Finding the biaxial strain in the (100) plane that gives Cd2SnO4 (Pbam) a chosen minimum direct gap

At which biaxial strain in the (100) plane does the minimum direct gap of Cd2SnO4 (Pbam) reach 2.157 eV, within 0.010 eV? Calculations with HSE06 in the unnamed plane-wave code answer this. Runs can be made at -2.4, -1.2, 0, +1.2 and +2.4 % only.

The first run, at 0 %, gives 2.113 eV. This is too low. One run does not show which way to go. A second run is made at −2.4 %. It gives 2.196 eV. A linear estimate from the last two runs puts the target near −1.3 %. The closest setting is −1.2 %, which gives 2.159 eV. This is close enough to the target. The search took three runs in all.